Screening crystals that contain platinum by degree of spin polarisation near the Fermi level

Among 15 crystals that contain platinum, I search for a degree of spin polarisation near the Fermi level of 59.9 % within 2.0 %, using AM05 in VASP 6.6.1 for one candidate after another. From earlier calculations, I already have the mean nearest-neighbour distance for every candidate:

```
candidate	mean nearest-neighbour distance (Å)
Mn2Pd5Pt (P4/mmm)	2.72
AlCoAgPt (F-43m)	2.62
NiPt (R-3m)	2.60
MnFe2NiPt2 (P4/mmm)	2.57
Co3Pt (Cu3Au type)	2.54
Mn3CoNiPt (P4mm)	2.50
Co2Ni5Pt (P4/mmm)	2.46
Fe2Co3Pt3 (P-4m2)	2.56
MnPt3 (Cu3Au type)	2.73
MnFeNiPt (Pmmm)	2.56
MnAgPtGe (F-43m)	2.70
MnNiPdPt (Pmmm)	2.63
PtReSb (half-Heusler)	2.66
MnCoNiPt (Pmmm)	2.54
MnFe2PdPt2 (P4/mmm)	2.65
```

I chose candidates with this in mind: among crystals that contain platinum, earlier results show that the degree of spin polarisation near the Fermi level is mostly lower where the mean nearest-neighbour distance is larger. For MnNiPdPt, the first candidate, I get 9.2 %. To bring the value up, I pick Co2Ni5Pt, with a smaller mean nearest-neighbour distance (2.46 Å), and get 75.4 %. A straight line through the last two results puts the target at a mean nearest-neighbour distance of about 2.50 Å. Of the remaining candidates, Mn3CoNiPt comes nearest (2.50 Å), and it gives 18.7 %. I am ending the search without a match. From the results so far and the rule that guided the search, the crystal I want should have a mean nearest-neighbour distance between 2.46 Å and 2.50 Å, but none of the untried candidates falls in that range. The closest result was that of Co2Ni5Pt, at 75.4 %.